**Young's modulus across crystals that contain lutetium: locating a wanted value**

Our target is a Young's modulus of 210 GPa, with a tolerance of 6 GPa, somewhere among 10 crystals that contain lutetium. We calculate the candidates one by one with SevenNet-l3i5 in SevenNet.

We start from the volume per atom of the candidates, taken from earlier calculations and collected in the table below.

| candidate | structure | volume per atom (Å³) |
|---|---|---|
| CsLuSeS | P2_1/m | 30.039 |
| LaLu3Zr4O14 | R-3m | 13.456 |
| Lu2Zn4CoPb4 | Pmm2 | 21.978 |
| LuTaO4 | Cmmm | 13.010 |
| Lu3AlO6 | R-3 | 12.478 |
| LaLuTa2O8 | P2 | 13.284 |
| LuScAlBiO6 | R3 | 12.393 |
| LuYSi2O7 | C2 | 13.040 |
| LuMgScGe2 | Cmmm | 20.459 |
| LuYO3 | P3m1 | 13.330 |

The search is guided by a trend seen in earlier results for crystals that contain lutetium. Those with a larger volume per atom mostly have a lower Young's modulus.

Our first calculation, for CsLuSeS, gives a Young's modulus of 55 GPa. The target lies above this result, so the search continues with LaLu3Zr4O14, which has a smaller volume per atom of 13.456 Å³. It yields 212 GPa. This crystal therefore meets the target of 210 GPa, and the search is complete after two runs.